The question is which thickness of a film with (001) faces brings the band gap of AgCl (rock salt) to 1.39 eV, within 0.02 eV. Calculations with PBE in Quantum ESPRESSO 7.5 answer it. Runs are possible only at 5.6, 8.4, 11.2 and 14 Å.

Starting at 11.2 Å yields 1.13 eV. The value is too low, and one run gives no direction. So the next run is at 14 Å. It gives 1.02 eV. The step increased the distance to the target. The search reverses to 8.4 Å, which gives 1.16 eV. Right direction, too small a step. The next setting is 5.6 Å. It yields 1.40 eV. This meets the target of 1.39 eV within the tolerance. The search stops after four runs.